Search among crystals that contain chlorine for a target volume per atom

To identify which of 8 crystals that contain chlorine had a volume per atom of 20.7 Å³ within 0.6 Å³, the candidates were calculated individually with PBE+D3(BJ) in VASP 6.6.1. The following table gives the mean atomic mass of each candidate, which was known before the search began.

```
candidate	mean atomic mass (u)
AgCl (rock salt)	71.66
AlCl (rock salt)	31.22
LiCl (wurtzite)	21.20
CaClF (P4/nmm)	31.51
WBr2Cl2 (Cmmm)	82.91
Al2H2Cl (P3m1)	18.29
CuCl (zinc blende)	49.50
MgH16Cl2O8 (P1)	8.86
```

Among crystals that contain chlorine, a higher mean atomic mass had been found mostly to go with a larger volume per atom in earlier results. The search made use of this trend.

Starting with MgH16Cl2O8, the calculation gave 11.3 Å³. The value lay below the target, so the search moved to a higher mean atomic mass. For CuCl, with 49.50 u, the calculation gave 19.0 Å³. Being too low, the result led to the choice of AgCl, a crystal with a higher mean atomic mass of 71.66 u, which yielded 20.9 Å³. This crystal satisfied the requirement of 20.7 Å³, and the search closed after three runs.